The question here is which share of Te replaced by S brings the transverse speed of sound of CdTe (zinc blende) to 1.668 km/s within 0.020 km/s, and we address it with PBE in GPAW 26.7.0. Only the settings 0, 25, 50, 75 and 100 % were available for the calculations, and any answer must be drawn from them.

At 0 %, the initial run gives 1.589 km/s.

With the first run at a limit of the range and its value too low, the search could move in one direction only. It turned next to 25 %, and the result was 1.638 km/s.

Following a linear estimate of about 40 % from the last two runs, we take the closest available setting, 50 %, which gives 1.715 km/s.

The search ended without a match. The target of 1.668 km/s lies between the results for 25 % and 50 %, which are adjacent among the available settings, yet both miss it by more than the tolerance. The nearest result is 1.638 km/s, for 25 %, and linear interpolation places the target at about 35 %.